This section searches 12 crystals of space group Cc for a crystal with a band gap of 1.70 eV, to within 0.20 eV. Each candidate in turn is calculated in CP2K 2026.2 with PBE.

For every candidate the mean atomic mass is known in advance. The values are given below.

```
candidate    mean atomic mass (u)
YPd3I2N2                    86.25
TaSbO5                      54.67
PdPt3Si2Ge2                111.64
ScBSO2                      23.96
ScSbTe3                    109.90
AlGaInAs3                   72.72
CO2                         14.67
YMg2VO6                     28.45
TiMoN2                      42.96
NbAsO5                      35.40
W2CO                        98.92
SiGeO4                      27.45
```

Within crystals of space group Cc, earlier results show the band gap mostly falling as the mean atomic mass rises, so that a higher mean atomic mass points to a smaller band gap. This guides the selection. Calculated first, ScSbTe3 has a band gap of 0.55 eV. Since the value falls short of the target, the search moves to W2CO, whose mean atomic mass of 98.92 u is lower. Its result is 0.00 eV. The result for W2CO moved away from the target, against the rule of thumb, so the mean atomic mass is evidently not all that counts. The search therefore continues. With the last value too low, YPd3I2N2 is taken next, as its mean atomic mass (86.25 u) is lower. The calculation yields 0.00 eV. Below the target as it is, this result calls for a crystal with a lower mean atomic mass. The choice falls on AlGaInAs3, with 72.72 u, which gives 0.33 eV. According to a straight line through the two most recent results, the target corresponds to a mean atomic mass of about 16.55 u. Of the crystals not yet calculated, CO2, with 14.67 u, lies nearest, and it gives 7.04 eV. Fitting a straight line to the last two results gives about 60.87 u as the mean atomic mass for the target. With 54.67 u, TaSbO5 is the nearest candidate left, and it comes out at 1.68 eV. Since this falls within the tolerance, the search is complete and this crystal is the answer.